Finding the shear strain between [110] and [001] that gives C (diamond) a chosen band gap

The aim is to find the shear strain between [110] and [001] at which the band gap of C (diamond) reaches 5.605 eV, within 0.030 eV. Calculations with GFN1-xTB in tblite answer this. The search is restricted to 0, +1.5, +3 and +4.5 %, since runs are possible at these settings alone.

The first run, at 0 %, gives 6.040 eV. The first run was made at an extreme setting. Its result was too high. This left only the settings on one side as candidates. The next choice was +1.5 %, which gave 5.832 eV.

A straight line through the last two runs reaches the target at about +3.1 %. The nearest available setting is +3 %, which gives 5.599 eV. This result lies within the tolerance, so the search ends here.